**Determination of the share of Na replaced by K at which Na6MnCl8 (Fm-3m) attains a target mean nearest-neighbour distance**

It was to be determined at which share of Na replaced by K the mean nearest-neighbour distance of Na6MnCl8 (Fm-3m) comes to 2.821 Å within 0.008 Å. Calculations were performed with Quantum ESPRESSO 7.5 at the PBEsol level. No runs can be carried out except at 0, 33.3, 66.7, 83.3 and 100 %.

The search was started at 0 %. The result was 2.666 Å. A value below the target was obtained in the first run, which used a setting at one end of the range. The search is therefore continued on the one remaining side, with 66.7 %. The result is 2.780 Å. The last two results, joined by a straight line, place the target at about 91 %. At 83.3 %, the nearest setting available, 2.783 Å was obtained.

As the last step fell short in the correct direction, the next run was performed at 100 %. It gave 2.823 Å. The target of 2.821 Å is thus met within the tolerance, and the search is ended after four runs. Interpolation between the runs places the exact target of 2.821 Å at about 99.2 %.